Selecting among crystals of two elements by their effective hole mass

Using r2SCAN in GPAW, we went through 10 crystals of two elements one candidate at a time, looking for one with an effective hole mass of 0.5 mₑ, within 0.1 mₑ. The following table collects the minimum direct gap for each candidate, as obtained in earlier calculations.

```
candidate	structure	minimum direct gap (eV)
Au2O3	Fdd2	1.54
CdP2	I4_122	1.78
AlAs	zinc blende	2.62
SiSn	zinc blende	1.03
SrO2	I4/mmm	3.53
HfO2	fluorite	4.31
SnTe	P6_3/mmc	0.52
ZnO	zinc blende	1.14
PbSe	rock salt	0.62
CsAu	CsCl type	1.84
```

Earlier work on crystals of two elements shows that their minimum direct gap and effective hole mass mostly rise together: a larger minimum direct gap tends to mean a larger effective hole mass. This informs our choice.

We begin with SrO2, whose effective hole mass comes out at 2.4 mₑ.

The value lies above the target, so we move to SnTe, whose smaller minimum direct gap of 0.52 eV should help. It gives 0.1 mₑ.

A straight line through the last two results puts the target at a minimum direct gap of about 1.04 eV. Of the candidates left, SiSn comes nearest, with 1.03 eV, and it gives 0.1 mₑ.

The result falls short of the target, which points to a larger minimum direct gap. We therefore take Au2O3 (1.54 eV) and obtain 2.1 mₑ.

A linear estimate from the two latest results points to a minimum direct gap around 1.13 eV, and ZnO (1.14 eV) is the nearest candidate still left. It gives 0.5 mₑ.

This is within the tolerance of the target value, so this crystal is the one we were looking for, found after five runs.